Finding the biaxial strain in the (001) plane that gives La2YAl3O9 (Cmmm) a wanted density

We want to find the biaxial strain in the (001) plane at which La2YAl3O9 (Cmmm) attains a density of 5.977 g/cm³, to within 0.010 g/cm³. This is done with a series of calculations using PBE in Quantum ESPRESSO. A run is possible at each of -1.6, -0.8, 0, +0.8 and +1.6 %, and these are the only settings we can use.

The search opens with a run at 0 %, and the result is 6.042 g/cm³. The result up to this point is too high. It is known that stretching a crystal usually lowers its density, so the setting has to be shifted accordingly, and with +1.6 % the calculation gives 5.920 g/cm³.

From the last two points, a straight line hits the target at about +0.85 %. Running at +0.8 %, as close as the settings allow, yields 5.981 g/cm³. This lies within the tolerance of the target, so the search ends here.